Target: a formation energy of 0.920 eV/atom, within 0.070 eV/atom, among 8 crystals of space group P6_3/mmc that contain carbon. Each candidate is calculated in turn with LDA in GPAW 26.7.0. Known volume per atom of the candidates, from previous calculations:

| candidate | volume per atom (Å³) |
|---|---|
| Ta2PC | 13.0 |
| GeC | 15.6 |
| SnC | 19.6 |
| SiC | 14.1 |
| Nb2PC | 13.1 |
| Nb2GaC | 13.8 |
| V2PC | 10.6 |
| BaCO3 | 13.0 |

Earlier results for crystals of space group P6_3/mmc that contain carbon show that those with a larger volume per atom mostly have a higher formation energy. This was used to guide the choice.

First candidate: SnC. Result: 1.327 eV/atom. To bring the result down, GeC is calculated next, with a smaller volume per atom of 15.6 Å³. It gives 0.924 eV/atom. With this, a crystal matching the target of 0.920 eV/atom is identified. The search ends here.